Using VASP 6.6.1 and PBEsol, the formation energy is calculated for candidates from a set of 10 crystals that contain titanium, one at a time, until a value within 0.100 eV/atom of -3.402 eV/atom is found.

For each candidate, the mean nearest-neighbour distance from earlier calculations is as follows.

```
candidate   structure  mean nearest-neighbour distance (Å)
La3Ti2N3O4      I-4m2                                 2.13
Zr2HfTiO8       I-42m                                 1.98
TiCu             Pnma                                 2.55
Ti4AlGaC2       P-3m1                                 2.28
Ti3TaAl8         Imm2                                 2.71
Hf3TiNb2N6      P-3m1                                 2.20
Ti5Ag3           Amm2                                 2.74
Ti3Pb        P6_3/mmc                                 2.88
ZrTi2NiSi4         Pm                                 2.41
TiTa2Ru3       P4/mmm                                 2.68
```

Earlier results for crystals that contain titanium show that those with a larger mean nearest-neighbour distance mostly have a higher formation energy. This guides the choice of candidates.

Candidate 1: Ti3TaAl8. Calculated formation energy: -0.389 eV/atom. Since the value exceeds the target, the search moves to a smaller mean nearest-neighbour distance. Zr2HfTiO8, at 1.98 Å, gives -3.469 eV/atom. This crystal is the one sought, and the search ends.